Finding the biaxial strain in its plane at which ZrTiPtS6 (single layer) reaches a given ionisation energy

At what biaxial strain in its plane does the ionisation energy of ZrTiPtS6 (single layer) reach 6.75 eV, to within 0.01 eV? We answer this with calculations using HSE06 in Quantum ESPRESSO 7.5. The crystal structures used here had been relaxed beforehand with another method, r2SCAN. In this exercise the calculations can be carried out only at the settings 0, +0.75, +1.5 and +3 %, so the answer must be chosen from among these values.

We begin at +1.5 % and obtain 6.89 eV. Because the value is too high and one point fixes no direction, we take a second point at +3 %, where we find 7.01 eV. Drawing a straight line through the last two results, we expect the target near -0.25 %. We therefore run at 0 %, the closest setting available, and obtain 6.75 eV. The result is within the tolerance of the target, so we stop here, having made three runs.

For reference, every run from this exercise is collected in the following table in the order it was carried out.

```
strain (%),ionisation energy (eV)
1.5,6.89
3,7.01
0,6.75
```